## Si3GeSn2N8 (Pm): choosing the biaxial strain in the (001) plane to obtain a given volume per atom

At what biaxial strain in the (001) plane does the volume per atom of Si3GeSn2N8 (Pm) come to 13.47 Å³, within a tolerance of 0.03 Å³? This is settled by calculations at the SevenNet-l3i5 level in SevenNet. Calculations are, however, available only at 0, +1.2, +2.4 and +3.6 %, so the answer must be drawn from these settings alone.

The first run, at 0 %, gives 12.93 Å³. Because stretching a crystal usually gives it more volume, a value that is too low indicates which side of the range to explore. The next run, at +1.2 %, yields 13.11 Å³. Taking the last two results to lie on a straight line gives an estimate of about +3.6 %, and the run is made at the nearest available setting, +3.6 %. It gives 13.45 Å³. This falls within the tolerance, and the search concludes after three runs.